Of 12 crystals of three elements, the one whose band gap equals 0.66 eV to within 0.10 eV is to be identified. Calculations are done singly, with r2SCAN+D4 using the unnamed code.

The mean atomic mass of each candidate, known beforehand, is given in the table below.

\begin{tabular}{lr}
\hline
candidate & mean atomic mass (u) \\
\hline
CdSiBi2 (I-42d) & 139.61 \\
In2Se2S (Imm2) & 83.93 \\
Al3InN4 (P-43m) & 31.47 \\
Na3LiF4 (Pm-3m) & 18.99 \\
GaCuSe2 (I-42d) & 72.80 \\
GaInAs2 (P-4m2) & 83.60 \\
Cd2PCl (R3m) & 72.81 \\
InCuSe2 (P6\_3/mmc) & 84.08 \\
Cu3AsS4 (P-43m) & 49.23 \\
Ca2MgN2 (Cc) & 26.49 \\
CaZn2Sb2 (P-3m1) & 82.87 \\
CdZnS2 (P-4m2) & 60.48 \\
\hline
\end{tabular}

The choice is guided by a trend seen in earlier results for crystals of three elements: where the mean atomic mass is higher, the band gap is mostly smaller.

Starting with CdSiBi2, the result was 0.00 eV.

The result falls short of the target. The next candidate is therefore InCuSe2, whose mean atomic mass is lower at 84.08 u. Its result was 0.64 eV.

This identifies the crystal in question, and no further candidates were examined.